At which biaxial strain in the (001) plane does the volume per atom of CaH2CClO3 (C2/m) reach 11.60 Å³, within 0.03 Å³? We answered this with calculations using r2SCAN in VASP. Calculations are available only at -2, -1, 0, +1 and +2 %, so the answer is limited to these settings.

A first calculation at 0 % yields 11.75 Å³. It is known that stretching a crystal usually gives it more volume. As the value so far is too high, the search turned to −2 %, where the result was 11.48 Å³. A straight line through the last two runs reaches the target at about −1.1 %. The nearest available setting is −1 %, which gives 11.61 Å³. With this the target of 11.60 Å³ is met within the tolerance, and the search is complete.